We search for the biaxial strain in the (0001) plane at which the volume per atom of Si5Ge (P3m1) equals 21.2 Å³ within 0.1 Å³, using optB88-vdW in CP2K 2026.2. Runs can only be done at 0, +0.75, +1.5 and +2.25 %. Nothing in between is available.

A first run at 0 % gives a value of 20.9 Å³. We know that stretching a crystal usually gives it more volume. With the value so far too low, the next setting to try is +0.75 %. It gives 21.2 Å³. This lies within the tolerance, and the search ends.